Goal: find the biaxial strain in the (11-20) plane at which the volume per atom of CdZnS2 (P3m1) reaches 22.558 Å³, within 0.060 Å³. We run Stillinger-Weber calculations in LAMMPS. The setup allows runs at 0, +1.5, +3 and +4.5 % and at no other settings.

Starting point 0 %. Result: 22.150 Å³.

We know that stretching a crystal usually gives it more volume. With the value too low, the next setting is +1.5 %, and it returns 22.579 Å³. This meets the target of 22.558 Å³, so no further runs are needed.